The lattice parameter c of Si (I4/mmm) is to reach 4.007 Å within 0.008 Å. The share of Si replaced by Ge needed is found by calculations with r2SCAN in GPAW 26.7.0. Calculations can be run at 0, 25, 62.5, 87.5 and 100 % and at no other settings.

At 0 %: 3.849 Å. With the value from the extreme setting too low, the search moves inward to 62.5 %, which gives 3.948 Å. By a straight line through the last two runs, the target lies at about 100 %. Run at 100 %, the nearest available: 4.013 Å. That matches 4.007 Å within tolerance, and the search stops here, after three runs.